## A wanted band gap sought among crystals of space group Pnma

Calculations with PW91 in SIESTA are made for one candidate at a time, to find which of 12 crystals of space group Pnma has a band gap of 0.736 eV within 0.100 eV.

The mean atomic mass of each candidate is already known and is listed below.

```json
[
  {"candidate": "SrH2", "mean atomic mass (u)": 29.88},
  {"candidate": "NiSi", "mean atomic mass (u)": 43.39},
  {"candidate": "CaH2", "mean atomic mass (u)": 14.03},
  {"candidate": "PtSi", "mean atomic mass (u)": 111.58},
  {"candidate": "LaScO3", "mean atomic mass (u)": 46.37},
  {"candidate": "YPt", "mean atomic mass (u)": 141.99},
  {"candidate": "CoWP", "mean atomic mass (u)": 91.25},
  {"candidate": "LiMnPO4", "mean atomic mass (u)": 22.41},
  {"candidate": "BaH2", "mean atomic mass (u)": 46.45},
  {"candidate": "MgH2", "mean atomic mass (u)": 8.77},
  {"candidate": "CuSbSe2", "mean atomic mass (u)": 85.81},
  {"candidate": "CuSbS2", "mean atomic mass (u)": 62.36}
]
```

For crystals of space group Pnma, a higher mean atomic mass has mostly been found together with a smaller band gap. The next candidate is chosen on this basis.

For CoWP, taken first, the band gap is found to be 0.000 eV. The result falls short of the target, and a candidate with a lower mean atomic mass is therefore chosen, namely CuSbSe2 (85.81 u). It yields 0.420 eV. Too low a value is obtained, so the search moves to a lower mean atomic mass. For CuSbS2, with 62.36 u, the result is 0.728 eV. With this result, the search is concluded. This crystal meets the target.